At which strain along [11-20] under uniaxial stress does the density of Ta5N6 (P6_3/mcm) reach 13.29 g/cm³, within 0.01 g/cm³? We answered this with calculations using PET-OMat-S in UPET. Calculations are available only at -0.8, 0, +0.8 and +1.6 %, so the answer is limited to these settings.

At 0 %, the starting point, the result is 13.38 g/cm³. So far the result is too high. Because stretching a crystal usually lowers its density, the search continued with +0.8 % and obtained 13.34 g/cm³. By a linear estimate from the last two results the target lies near +1.80 %, so the next run was at +1.6 %, the closest available, giving 13.29 g/cm³. This lies within the tolerance around the target of 13.29 g/cm³, so the search ends after three runs.